The task is to identify which of 14 crystals that contain aluminium has a minimum direct gap of 3.0 eV, within 0.1 eV. The minimum direct gap is calculated for one candidate at a time with LAK in VASP.

Earlier calculations provide the volume per atom for each candidate. These values are given in the following table.

| candidate | structure | volume per atom (Å³) |
|---|---|---|
| AlGaPN | P3m1 | 15.5 |
| AlCuO2 | R-3m | 10.2 |
| ScAl3N4 | Cm | 11.5 |
| La2LuAlO6 | C2/m | 13.1 |
| AlGaInAs3 | P3m1 | 25.8 |
| GaAlAs2 | P3m1 | 23.7 |
| TaAlO4 | Cmmm | 10.5 |
| InAlN2 | P4/mmm | 10.9 |
| Al2InN3 | P3m1 | 12.3 |
| AlIn3N4 | P-43m | 14.6 |
| AlGaIn2P4 | P3m1 | 23.8 |
| Sc2AlN3 | C2/m | 10.6 |
| Al4SbAs3 | Pmm2 | 25.2 |
| Al3GaSb3P | Cm | 28.0 |

The selection relies on a trend seen in earlier results for crystals that contain aluminium: those with a larger volume per atom mostly have a smaller minimum direct gap.

The search begins with AlGaPN. Its minimum direct gap is calculated as 0.2 eV.

Since the result falls short of the target, the next candidate should have a smaller volume per atom. This is TaAlO4 (10.5 Å³), which gives 2.5 eV.

With the result too low, a candidate with a smaller volume per atom is selected, namely AlCuO2 at 10.2 Å³. It yields 3.1 eV.

This is the crystal in question, and no further candidates are examined.